# Finding the biaxial strain in the (11-20) plane that gives TaNbCN (R3m) a chosen mean nearest-neighbour distance

The aim is to find the biaxial strain in the (11-20) plane that brings the mean nearest-neighbour distance of TaNbCN (R3m) to 2.155 Å, to within 0.005 Å. Each run is a calculation with LDA in VASP. Calculations are available only at -1.5, 0, +1.5 and +3 %.

Starting at 0 %, the result is 2.171 Å. So far the value is too high. It is known that stretching a crystal usually moves its atoms apart, and this points to −1.5 % as the next setting. The calculation there gives 2.144 Å. No available setting meets the target of 2.155 Å. Its value lies between the results for the neighbouring settings −1.5 % and 0 %, but both miss the tolerance. The nearest is −1.5 %, at 2.144 Å, and a linear interpolation places the target at about −0.9 %.